The band gap across crystals of space group I-4m2 and a match to the target

My goal was to find, among 12 crystals of space group I-4m2, one whose band gap comes to 6.39 eV within 0.20 eV. I ran HSEsol calculations in VASP for one candidate at a time. Before these calculations I had relaxed the crystal structures with PBEsol. These are the candidates, each with its known mean atomic mass:

```
candidate,mean atomic mass (u)
TaNbB2O8,35.29
AlSb,74.37
ScPbSe2I,107.40
Al3As2N,40.80
PbSb2Te4,137.30
Ga3AsP2,57.67
ScSnSe2I,89.70
Hf2TiSiO8,46.74
MgCd4Te3Se2,101.47
LuScP2O8,34.16
Si9Sn,37.15
Hg5TeSe4,144.64
```

From what we already know about crystals of space group I-4m2, a smaller band gap usually comes with a higher mean atomic mass. That guided the next pick.

1. I started with Hf2TiSiO8, whose band gap came out at 5.46 eV.
2. Too low. Next I took LuScP2O8, whose mean atomic mass is lower (34.16 u), and got 6.51 eV.

So this is the crystal I was looking for, and I stopped after two runs.